## Search for the pressure that gives La2Al6AuPt (Cm) a target lattice parameter a

At which pressure does the lattice parameter a of La2Al6AuPt (Cm) come to 11.61 Å, within 0.01 Å? Calculations with PBE, run in VASP, are used to answer this. No settings other than 0, 1, 2 and 4 GPa are available for runs.

The first run is made at 0 GPa. Result: 11.72 Å. The value so far is too high. Since pressure usually shortens the lattice parameters, 1 GPa was run next. It gave 11.68 Å. The last two runs, joined by a straight line, point to about 2.7 GPa. At 2 GPa, the nearest available, 11.65 Å is obtained. A straight line through the two latest results meets the target at about 3.3 GPa. The setting 4 GPa is taken as nearest and gives 11.58 Å. The results of 2 GPa and 4 GPa, two neighbouring settings, lie on either side of 11.61 Å. Neither is within the tolerance, so no setting is found. The nearer result is that of 4 GPa, 11.58 Å. Interpolating linearly gives an estimate of about 3.1 GPa.